Finding the share of N replaced by P that gives YAl3N4 (Cm) a chosen lattice parameter b

Calculations with PBE in GPAW seek the share of N replaced by P at which the lattice parameter b of YAl3N4 (Cm) equals 3.4809 Å, within 0.0400 Å. Calculations are available only at 0, 25, 50, 75 and 100 %.

A first calculation at 75 % yields 3.9478 Å. This is too high. One run does not show which way to go. A second run is made at 25 %. It gives 3.4549 Å. This is within the tolerance, and the search ended.